For ZrNi2 (cubic Laves), we search for the pressure that gives a volume per atom of 13.83 Å³ within 0.02 Å³, using PET-OMat-S in UPET. For this question, the data set offers runs at 0, 1.5, 3 and 6 GPa and nowhere else.

Starting at 0 GPa, the calculation gives 13.96 Å³. The value so far is too high. Since pressure lowers the volume per atom, the search moves to 1.5 GPa, which gives 13.83 Å³. This lies within the tolerance, so the search stops.